12 crystals that contain barium are candidates. Target elastic constant C13: 81.1 GPa, within 3.0 GPa. Each is calculated in turn with SevenNet-l3i5 in SevenNet 0.13.0. Earlier calculations give the mean nearest-neighbour distance of each candidate:

\begin{tabular}{lr}
\hline
candidate & mean nearest-neighbour distance (Å) \\
\hline
Ba2CeNbO6 (P4/mmm) & 2.27 \\
Ba2HfCrO6 (P4/mmm) & 2.18 \\
Ba2SrZr2Nb2O12 (R-3m) & 2.18 \\
Ba2TaSnO6 (P4/mmm) & 2.24 \\
Ba3TaRu2O9 (P4/mmm) & 2.18 \\
BaPt2Se3 (P4\_12\_12) & 2.60 \\
Ba2SnPbO6 (I4/m) & 2.25 \\
BaCoNiAs2 (I-4m2) & 2.57 \\
Ba2SrO3 (P-3m1) & 2.72 \\
BaTaNO2 (P4/mmm) & 2.24 \\
BaRu2SnO6 (P4/mmm) & 2.16 \\
BaCaFe2O6 (P4/mmm) & 2.11 \\
\hline
\end{tabular}

The choice is guided by earlier results for crystals that contain barium: where the mean nearest-neighbour distance is larger, the elastic constant C13 is mostly lower.

Start with Ba2SrO3. Its elastic constant C13 is 47.0 GPa.

The value lies below the target, and a candidate with a smaller mean nearest-neighbour distance is taken: BaCoNiAs2 (2.57 Å), which gives 49.4 GPa.

The result is too low, so Ba2SnPbO6 follows, its mean nearest-neighbour distance smaller at 2.25 Å. Result 81.0 GPa.

This is the crystal sought, found after three runs.